This section finds the pressure that gives Bi (P4/nmm) a volume per atom of 31.7 Å³, within 0.2 Å³. All runs used PBE as implemented in VASP 6.6.1. Only 0, 1.5, 3 and 4.5 GPa are available as settings for the runs.

The first run, at 0 GPa, gives 35.1 Å³. It is known that pressure lowers the volume per atom. The result so far was too high, so the next setting was 1.5 GPa. This gave 34.0 Å³.

A straight line through the last two runs points to about 4.6 GPa. The run at 4.5 GPa, the nearest setting, gives 31.6 Å³. This meets the target within the tolerance. The search required three runs.